This report covers a search for the biaxial strain in the (0001) plane that gives GaIn4As2P3 (R3m) a density of 4.803 g/cm³ within 0.010 g/cm³, based on GFN1-xTB calculations in tblite. No settings other than -2.4, -1.2, 0, +1.2 and +2.4 % can be run.

At 0 %, the first calculation yields 4.936 g/cm³. The result so far is too high, and stretching a crystal usually lowers its density. On that basis the search continues with +1.2 %, which returns 4.866 g/cm³.

By a linear estimate the target lies at about +2.3 %. The nearest setting, +2.4 %, is run next and gives 4.799 g/cm³. The search ends here, since the result is close enough to the target. Total: three runs.